An electron affinity of 4.10 eV, within 0.02 eV, is wanted from one of 10 films with (110) faces. Calculations with PBEsol in GPAW 26.7.0 test the candidates one after another. Before these calculations, each structure was relaxed with r2SCAN.

Earlier calculations give the band gap of each candidate:

| candidate | crystal structure | film | band gap (eV) |
|---|---|---|---|
| InSb(110) | zinc blende | 11.7 Å | 0.578 |
| Pb2SeS(110) | P4/mmm | 9.0 Å | 0.735 |
| MgPb2Te2Se(110) | I4mm | 12.6 Å | 0.529 |
| Rb2SiF6(110) | Fm-3m | 12.2 Å | 6.660 |
| GaAs(110) | zinc blende | 14.3 Å | 0.763 |
| BeSiAs2(110) | I-42d | 11.3 Å | 0.489 |
| LiInO2(110) | I4_1/amd | 7.7 Å | 1.353 |
| ZnSnSb2(110) | I-42d | 4.4 Å | 0.564 |
| TiRhAs(110) | half-Heusler | 8.2 Å | 0.153 |
| BiAsSe(110) | Pnma | 7.0 Å | 0.356 |

Earlier results for films with (110) faces link the two properties: a larger band gap usually means a smaller electron affinity. We use this to choose. We start with Pb2SeS(110), which gives 3.63 eV. The value is too low. Next comes TiRhAs(110), whose band gap is smaller, at 0.153 eV. It gives 4.08 eV. The target was 4.10 eV, and this crystal meets it. We stop after two runs.